Which share of As replaced by Sn brings As2S3 (C2/m) to the wanted maximum gap near the Fermi level?

Our target is a maximum gap near the Fermi level of 0.19 eV for As2S3 (C2/m), within 0.04 eV. We vary the share of As replaced by Sn and calculate each setting with r2SCAN+D3(BJ) in the unnamed plane-wave code. At present the workflow accepts just the settings 0, 8.33, 12.5 and 25 %.

The first result is 0.89 eV, at 8.33 %.

We are above the target, but one result cannot show the direction. A second run at 25 % gives 0.21 eV. The value is close enough to 0.19 eV, so no further runs follow.